Searching over the share of In replaced by Al for a wanted volume per atom in InAs (zinc blende)

The question is at what share of In replaced by Al the volume per atom of InAs (zinc blende) equals 23.935 Å³, give or take 0.300 Å³. Each run is a PBEsol calculation in VASP. Calculations can be done at 0, 25, 50, 75 and 100 % and at no other setting.

A first run at 100 % comes out at 22.924 Å³.

We started at the end of the range, and the result came out too low. That leaves settings on one side only. Next is 75 %, which gives 24.107 Å³.

Close enough to the target of 23.935 Å³. The search ends after two runs.

By interpolation between the runs, the exact target of 23.935 Å³ would lie at about 78.6 %.